Problem: find the strain along [001] under uniaxial stress at which the minimum direct gap of MgSe (rock salt) reaches 4.13 eV within 0.01 eV. The minimum direct gap is calculated with DD-r2SCANH in VASP 6.6.1. The atomic positions and cell shapes come from an earlier relaxation with r2SCAN. The set of permitted settings is restricted to 0, +1.2, +2.4 and +3.6 %.

At 0 % the calculation yields 4.33 eV. An extreme setting was used first and gave a value above the target. The search is thus confined to the settings on the opposite side, of which +1.2 % is taken next. It yields 4.23 eV. Assuming a straight line through the last two results, the target lies near +2.4 %. The run is made at the closest available setting, +2.4 %, and gives 4.13 eV. The result lies within the tolerance, so the search ends here.